I want to find the share of O replaced by S at which BaSnO3 (cubic perovskite) has a distance to the site's neighbours of 2.31 Å, within 0.02 Å. For this, I run r2SCAN calculations in the unnamed plane-wave code. My calculations are restricted to the settings 0, 4.17, 8.33 and 16.67 %, so I cannot evaluate any value in between.

The first run, at 8.33 %, gives 2.37 Å.
The value is above the target, and one run does not show the direction. A second run at 4.17 % gives 2.31 Å.
This is close enough to 2.31 Å, so no further run is needed.